### The density of states near the Fermi level of crystals that contain scandium and selection of a candidate with the target value

For a set of 13 crystals that contain scandium, a candidate with a density of states near the Fermi level of 0.705 states/eV per atom, within 0.030 states/eV per atom, was sought. The calculations were performed with Quantum ESPRESSO 7.5 and r2SCAN, one candidate at a time. The atomic positions and cell parameters had been optimized with PBEsol before these calculations were performed. The mean atomic mass of each candidate, which is already known, is listed in the following table.

```
candidate          mean atomic mass (u)
Sc2CO (P-6m2)                     29.48
ScMnCoMo (P4mm)                   63.69
Li2ScTa (Pmm2)                    59.95
ScAlCdAu (F-43m)                  95.33
ScTaNb2Mn2 (Imm2)                 86.93
ScS (rock salt)                   38.51
ScTaB2 (Pmn2_1)                   61.88
ScNiO3 (P4mm)                     30.33
ScZrTaV (Pmm2)                    92.02
ScVSi2 (Pmc2_1)                   38.02
Sc2PCl3 (P4/mmm)                  37.87
ScAlCdPt (F-43m)                  94.86
ScCrMo2 (P2/m)                    72.21
```

Earlier results for crystals that contain scandium show that those with a higher mean atomic mass mostly have a higher density of states near the Fermi level. This trend was used to guide the choice of candidates. For ScCrMo2, the first candidate, the density of states near the Fermi level was calculated as 0.956 states/eV per atom. The value being above the target, the next candidate was Li2ScTa, which has a lower mean atomic mass (59.95 u). It gave 0.719 states/eV per atom. Since this result lies within the tolerance, the search was concluded with this crystal.